We look among 13 crystals of the CsCl type for one whose Fermi velocity is 11.7 ×10⁵ m/s, to within 0.4 ×10⁵ m/s. Each candidate is calculated separately with r2SCAN in the unnamed plane-wave code. All structures were first relaxed with PBEsol. The calculations here then started from them. For each candidate we already have the mean atomic mass:

| candidate | mean atomic mass (u) |
|---|---|
| ZnAu | 131.2 |
| AlFe | 41.4 |
| InRh | 108.9 |
| TiGa | 58.8 |
| ZnCu | 64.5 |
| NiPd | 82.6 |
| InGe | 93.7 |
| InSn | 116.8 |
| InPd | 110.6 |
| CoRu | 80.0 |
| GdCd | 134.8 |
| CoCu | 61.2 |
| InSb | 118.3 |

For crystals of the CsCl type, earlier results point one way: a higher mean atomic mass mostly comes with a higher Fermi velocity. The choice of candidate follows this.

CoRu first. Its Fermi velocity is 4.1 ×10⁵ m/s. The value falls short. A higher mean atomic mass should help, so ZnAu, at 131.2 u. It gives 15.9 ×10⁵ m/s. Join the last two results with a straight line and the target falls at a mean atomic mass near 113.0 u. We take InPd, with 110.6 u, and get 11.4 ×10⁵ m/s. So this is the crystal we were looking for.